## Which of the films that contain nitrogen has the wanted surface energy

Here are 9 films that contain nitrogen. We want one whose surface energy comes to 0.909 J/m², within 0.050 J/m². Candidates are calculated one after another with PBE in SIESTA.

The following table shows the mean nearest-neighbour distance of each candidate. These values come from earlier calculations.

```
candidate        crystal structure    film  mean nearest-neighbour distance (Å)
HfN(001)                 rock salt   4.5 Å                                2.262
ZrN(10-10)               NiAs type  11.0 Å                                2.258
InN(110)               zinc blende  10.6 Å                                2.165
HfTiN2(010)                   Pmmn   4.4 Å                                2.148
GaN(10-10)                wurtzite   8.4 Å                                1.904
Sr2N(11-20)                   R-3m   3.9 Å                                2.366
La2Si3N4O3(100)            P-42_1m   7.8 Å                                1.772
TaVN2(100)                    Imm2   4.3 Å                                2.035
YInN2(110)                  P4/mmm   7.2 Å                                2.363
```

In earlier results for films that contain nitrogen, those with a larger mean nearest-neighbour distance mostly had a lower surface energy. This rule shapes which candidate comes next.

1. First up is ZrN(10-10), with a result of 2.210 J/m².
2. That is too high, so the next candidate should have a larger mean nearest-neighbour distance. The choice is Sr2N(11-20), whose mean nearest-neighbour distance is 2.366 Å. It gives 0.623 J/m².
3. Following a straight line through the last two points leads to a mean nearest-neighbour distance of about 2.347 Å. Among the remaining crystals, YInN2(110) is closest, at 2.363 Å. It yields 0.883 J/m².

That makes this crystal the answer. It took three runs to find it.